For Hf3TiB4 (Cmmm), we need the pressure at which its lattice parameter c comes to 3.3168 Å within 0.0030 Å. We find it with r2SCAN runs in VASP. The available settings are 0, 3, 6, 9 and 12 GPa, and runs are limited to these.

We start at 0 GPa and obtain 3.3686 Å.

It is known that pressure usually shortens the lattice parameters. As the current value is too high, the search moves to 6 GPa and obtains 3.3339 Å.

Linearly, the last two runs point to about 9.0 GPa. Running at 9 GPa, the nearest available, yields 3.3181 Å.

Since this falls within the tolerance, no further run is needed.